# Finding a wanted maximum zone-centre phonon frequency without LO shift within crystals of space group I-4m2

Which of 13 crystals of space group I-4m2 has a maximum zone-centre phonon frequency without LO shift of 347.2 cm⁻¹, within 10.0 cm⁻¹? To answer this, PBEsol calculations in the unnamed code were run for one candidate at a time. The table below records the bulk modulus of each candidate, taken from earlier calculations.

```
candidate    bulk modulus (GPa)
Mg2Zn3SeS4                 66.7
SrNiAgAs2                  80.7
Hf2TiNbN4                 295.2
AlGa4P5                    85.4
AlGa2In2Sb5                47.7
BaMgAl3                    48.5
In2CuAsSe2                 60.1
NbAl2Ni                   151.9
MgHg4S5                    59.5
ZrHfTi2N4                 280.4
In5As2P3                   61.7
In5Bi2P3                   50.9
VMoC                      231.0
```

The choice of candidates followed a trend seen in earlier results for crystals of space group I-4m2: where the bulk modulus was higher, the maximum zone-centre phonon frequency without LO shift was mostly higher as well.

1. The first calculation, for NbAl2Ni, returned 372.6 cm⁻¹.
2. Above target, so the search moved to a lower bulk modulus: AlGa4P5 (85.4 GPa) gave 454.9 cm⁻¹.
3. Against expectation, AlGa4P5 moved the result away from the target, showing that the bulk modulus did not account for everything. The search continued. Since the value exceeded the target, AlGa2In2Sb5 was chosen for its lower bulk modulus of 47.7 GPa. Its result was 314.0 cm⁻¹.
4. A straight line through the last two results put the target at a bulk modulus of about 56.6 GPa. Of the remaining candidates, MgHg4S5 came nearest (59.5 GPa) and gave 342.7 cm⁻¹.

The match was found here, after four runs.